Finding the biaxial strain in the (010) plane that gives TiVP2 (Imm2) its target density

We want the biaxial strain in the (010) plane at which the density of TiVP2 (Imm2) comes to 4.555 g/cm³, give or take 0.006 g/cm³. Calculations with PBE in VASP should tell us. We can run the calculations at 0, +0.8, +1.6 and +2.4 % and at no other settings.

At +2.4 %, the first result is 4.515 g/cm³. So far the result is too low. We know that stretching a crystal usually lowers its density, so that points to +0.8 % as the next setting. It gives 4.592 g/cm³. The straight line through the two most recent runs hits the target around +1.57 %. At +1.6 %, the nearest available setting, we get 4.553 g/cm³. Close enough to the target of 4.555 g/cm³, so we are done after three runs.